Searching crystals of space group C2 for a chosen band gap

The question is which of 8 crystals of space group C2 has a band gap of 4.8 eV, within 0.1 eV. We calculate the band gap one candidate at a time, with MGGAC in VASP 6.6.1. The geometry of each crystal comes from an earlier relaxation with r2SCAN. For every candidate we already have the mean atomic mass, and the table gives it.

\begin{tabular}{lr}
\hline
candidate & mean atomic mass (u) \\
\hline
Al2Ag2SeS3 & 55.61 \\
Zn4SiGe3As8 & 69.18 \\
Al2Au2SeS3 & 77.88 \\
KInP2S7 & 40.03 \\
Zn2Si2SbAs3 & 66.68 \\
Zn4Si3GeAs8 & 63.61 \\
Na2Al2SeS3 & 34.39 \\
Zn2Si2Sb3As & 78.39 \\
\hline
\end{tabular}

In earlier results for crystals of space group C2, the mean atomic mass and the band gap mostly move in opposite directions: a higher mean atomic mass tends to come with a smaller band gap. This informs which candidate we take. We start with Zn4Si3GeAs8, which gives 0.0 eV. The result falls short of the target. Next comes Na2Al2SeS3, with a lower mean atomic mass of 34.39 u, and it gives 4.8 eV. With this crystal the target of 4.8 eV is met, and the search ends after two runs.